Calculations with PBEsol in VASP are used to find the biaxial strain in the (001) plane at which the mean nearest-neighbour distance of La2AlRuO6 (I4/m) comes to 2.0156 Å, within 0.0004 Å. The choice is limited to -0.75, 0, +0.75 and +1.5 %, since these are the only settings at which runs can be made.

A first run is made at -0.75 %. It gives 2.0104 Å. It is known that stretching a crystal usually moves its atoms apart. As the value obtained so far is too low, the search moves to +0.75 %, and the result there is 2.0173 Å. Since the results at -0.75 % and +0.75 % are on opposite sides of the target, a run at 0 %, which lies in between, follows. It gives 2.0154 Å. The result lies within the tolerance, and the search stops here. By interpolation between the runs, the setting for exactly 2.0156 Å is about +0.079 %.